We seek, among 14 crystals of space group P2_1/m, a crystal whose maximum zone-centre phonon frequency without LO shift is 178 cm⁻¹, to within 40 cm⁻¹. Candidates are calculated one after another with MACE-MPA-0 in MACE.

The candidates and their known mean atomic masses appear in the table.

| candidate | mean atomic mass (u) |
|---|---|
| Ti2Ni2SiGe | 52 |
| BaZrAl2O6 | 38 |
| BaHfAl2O6 | 47 |
| PtIrSi2 | 111 |
| MnCrO4 | 28 |
| CoRuB2 | 45 |
| CoNiCuSn | 75 |
| InAu2Sb | 158 |
| BaTiAl2O6 | 34 |
| CsAsH2O4 | 34 |
| LaBO3 | 40 |
| NiPdSi2 | 55 |
| LiClO3 | 18 |
| Zr2NiPt | 109 |

Among crystals of space group P2_1/m, a higher mean atomic mass has in earlier results mostly gone together with a lower maximum zone-centre phonon frequency without LO shift. The search draws on this tendency.

The first candidate is LiClO3. Its maximum zone-centre phonon frequency without LO shift comes out as 950 cm⁻¹. Too high a result points to a crystal with a higher mean atomic mass. The choice is NiPdSi2, with 55 u. It yields 352 cm⁻¹. Through the two latest results we draw a straight line, which meets the target near a mean atomic mass of 66 u. We take CoNiCuSn, with 75 u, and obtain 219 cm⁻¹. This is too high, so a crystal with a higher mean atomic mass comes next. It is Zr2NiPt, with a mean atomic mass of 109 u, and it gives 181 cm⁻¹. The tolerance is satisfied. The search ends with this crystal.